# Finding the biaxial strain in the (0001) plane that gives In2AsN (P3m1) a chosen volume per atom

What biaxial strain in the (0001) plane gives In2AsN (P3m1) a volume per atom of 22.28 Å³, within 0.03 Å³? PBE+D3 calculations in CP2K 2026.2 provide the answer. The choice is limited to -1, -0.5, 0, +0.5 and +1 %, since runs are possible only there.

Starting at +0.5 %, the value is 22.20 Å³.

The value so far is too low. Since stretching a crystal usually gives it more volume, the next setting is +1 %, which gives 22.35 Å³.

The search ends without a match. Settings +0.5 % and +1 % are neighbours whose results enclose 22.28 Å³, yet both miss the tolerance. The best available is +1 % (22.35 Å³), and interpolating between the two gives about +0.77 %.